### Searching crystals of space group P1 for a target band gap

Which of 12 crystals of space group P1 has a band gap of 1.382 eV, within 0.100 eV? The band gap is calculated with PBE0 in VASP for one candidate at a time. All structures used here had first been relaxed with PBEsol.

For all candidates, the mean atomic mass is known beforehand. It is listed below.

```
candidate        mean atomic mass (u)
Sn4Se7S                          88.3
Ge6TeSe3S2                       72.0
ZnGa2S4                          47.6
Mg3ZnSi4N8                       22.7
Li4Al2Ga2Te5Se3                  68.5
Si10Ge5Sn                        47.7
Si5GeSn2                         56.3
YSc2AlN4                         32.7
Mg3ZnSi4As8                      53.1
Mg3ZnSi4P8                       31.2
Ti2SiGeN4O2                      28.4
Sn4Se5S3                         80.5
```

Previous results for crystals of space group P1 show mean atomic mass and band gap mostly moving in opposite directions, those with a higher mean atomic mass having a smaller band gap. This guides the selection.

For Mg3ZnSi4P8, the first candidate, the calculated band gap is 3.115 eV. Since the value is too high, Si5GeSn2 is chosen next for its higher mean atomic mass of 56.3 u. It yields 1.426 eV. This crystal is therefore the one sought, and the search ends.